**Screening crystals of space group Imma by Debye temperature**

Out of 15 crystals of space group Imma, we look for one with a Debye temperature of 618 K, within 10 K, and compute the Debye temperature one candidate at a time with MACE-MPA-0 in MACE 0.3.16.

The table below collects the mean nearest-neighbour distance of each candidate, as earlier calculations give it.

```
candidate  mean nearest-neighbour distance (Å)
HfNbC2                                  2.2774
HfFeNi                                  2.5817
TaAlCu                                  2.5885
Y2BiSbO7                                2.1338
Sr3SiO                                  2.6672
Sr3SiS                                  2.9621
YNiCu                                   2.7211
YScIn2N4                                2.3394
MgZnSiS4                                2.3567
La2HfTiO7                               2.1035
ScPdIr                                  2.7609
NbVMn                                   2.5855
AlInCdO4                                2.0238
TaAl4W                                  2.6842
MgGa2O4                                 1.9322
```

If we look at earlier results for crystals of space group Imma, a larger mean nearest-neighbour distance mostly comes with a lower Debye temperature. We choose the next candidate with that in mind. Our first calculation, for Sr3SiO, gives a Debye temperature of 317 K. That lands too low. We choose MgGa2O4, which has a smaller mean nearest-neighbour distance of 1.9322 Å, and get 615 K. That is the one we want, so we stop the search after two runs.